The aim of this search is to identify, among 10 crystals that contain gallium, one whose effective electron mass equals 0.078 mₑ to within 0.005 mₑ. Each candidate was calculated individually with SIESTA at the PBE+D3(BJ) level. Each candidate's band gap is already known from earlier calculations, and the values are tabulated as follows.

```
candidate     structure  band gap (eV)
Ga4SbAsP2         P-42m            0.3
AlGaIn2Se2S2         Pm            1.1
GaInS2            P-3m1            1.1
Zn3AlGaN4            Cc            0.9
Al5Ga3SbP7           Cm            0.5
AlGaInSe2S           Cm            1.1
GaInSe2          P6_3mc            0.4
Al2GaIn3N6           Cm            1.0
GaIn2Se3             Cm            0.4
Ga2SeS              R3m            1.1
```

Earlier results for crystals that contain gallium show that those with a larger band gap mostly have a larger effective electron mass, and this trend was used to guide the choice of candidates.

The calculation for Ga4SbAsP2, the first candidate, gives 0.040 mₑ. This is too low, so a crystal with a larger band gap was chosen next: GaIn2Se3, with a band gap of 0.4 eV. It gives 0.081 mₑ. This is the crystal sought, identified after two runs.